## Screening crystals of space group P-3m1 for a target transverse speed of sound

Which of 15 crystals of space group P-3m1 has a transverse speed of sound of 3.50 km/s? A deviation of up to 0.10 km/s is accepted. The transverse speed of sound is computed with r2SCAN in the unnamed code, for one crystal after another.

The table below gives the known volume per atom of each candidate. The values are taken from earlier calculations.

```
candidate,volume per atom (Å³)
AlCu2Pt,13.41
AlIn2Sb3,26.63
Sr3Ti2RuO9,11.98
BaCd2As2,27.70
AgAuSn2,23.18
LaSi2Ge2,21.71
ScAlCu2O4,11.31
BaCd2Sb2,32.78
Y2O3,13.53
Y2S3,23.51
Sc5InN6,11.59
HfTa2C3,11.51
BaCd2P2,25.75
SiSn5,32.60
Zr2PC,15.74
```

Earlier results cover crystals of space group P-3m1. They show that a larger volume per atom mostly comes with a lower transverse speed of sound. The workflow uses this to pick candidates.

The search starts with HfTa2C3. The result is 4.06 km/s.

The value is too high. Zr2PC is calculated next, because its volume per atom of 15.74 Å³ is larger. The result is 3.53 km/s.

This is the crystal the search was looking for. It was found after two runs.